Runs with PBE in VASP determine at which biaxial strain in the (10-10) plane the mean nearest-neighbour distance of GaInCu2O4 (P-3m1) comes to 1.9356 Å, within 0.0020 Å. No settings other than -2, -1, 0, +1 and +2 % are available for runs.

The first run, at −1 %, gives 1.9128 Å. The current value is too low. It is known that stretching a crystal usually moves its atoms apart. The next setting is therefore +1 %, giving 1.9360 Å. That is close enough to the target, so the search stops here. Between the runs, 1.9356 Å is reached at about +0.97 % by interpolation.